**Reaching a chosen Fermi velocity in Ru2AsS (Pmm2) by adjusting pressure**

For Ru2AsS (Pmm2), we search for the pressure that yields a Fermi velocity of 3.779 ×10⁵ m/s, allowing a deviation of 0.010 ×10⁵ m/s. Each trial is a calculation with LDA in GPAW. A run is possible at each of 0, 5, 10 and 15 GPa, and these are the only settings we can use.

The first run, at 0 GPa, gives 3.657 ×10⁵ m/s.

The first run already used a setting at one end of the available range, and its value came out too low. Only settings on one side of it are therefore left to try, so the search moves on to 5 GPa, which gives 3.779 ×10⁵ m/s.

This meets the target of 3.779 ×10⁵ m/s within the tolerance, and so the search is finished.